Problem: which of 11 crystals that contain scandium has an effective hole mass of 2.1 mₑ, to within 0.1 mₑ? We calculate the effective hole mass with PBE in CP2K, one candidate at a time. Before starting, it helps to collect what earlier calculations tell us about the band gap of each candidate:

| candidate | structure | band gap (eV) |
|---|---|---|
| ScAgSe2 | R3m | 0.883 |
| ScAlInN3 | C2/c | 1.981 |
| ScAlGaN3 | Cmmm | 0.399 |
| ScGa2InO6 | P-3m1 | 1.828 |
| ScGaO3 | R3m | 1.941 |
| K2LaScTe4 | C2/m | 1.064 |
| MgSc2O4 | I4/mmm | 2.469 |
| Sc2InBN4 | P3m1 | 0.995 |
| ScAlO3 | R-3 | 4.360 |
| NaSc2NbO6 | P4mm | 1.900 |
| Sc4AlGa3N8 | P-4 | 2.538 |

Previous results for crystals that contain scandium indicate that the effective hole mass is mostly larger when the band gap is larger. That helps us choose among the candidates.

Starting with Sc2InBN4, we find an effective hole mass of 0.6 mₑ. As the value falls short of the target, the next candidate is chosen with a larger band gap. This is MgSc2O4 (2.469 eV), which yields 1.1 mₑ. The result is below target, so ScAlO3, with a larger band gap of 4.360 eV, is next. It gives 2.1 mₑ. The search ends here, since this is the crystal we wanted.